### Search for the biaxial strain in the (100) plane that gives MoSeS (C2/m) a target density

At which biaxial strain in the (100) plane does MoSeS (C2/m) have a density of 6.37 g/cm³? A deviation of up to 0.02 g/cm³ is accepted. The search uses PBE+D3(BJ) calculations run in VASP 6.6.1. Runs are possible only at the following settings: -2, -1, 0, +1 and +2 %.

A first run at −1 % gives 6.27 g/cm³.

The current value is too low. It is known that stretching a crystal usually lowers its density. The next setting is chosen on that basis. The run uses −2 %. It gives 6.37 g/cm³. This matches the target of 6.37 g/cm³ closely enough. The search ends.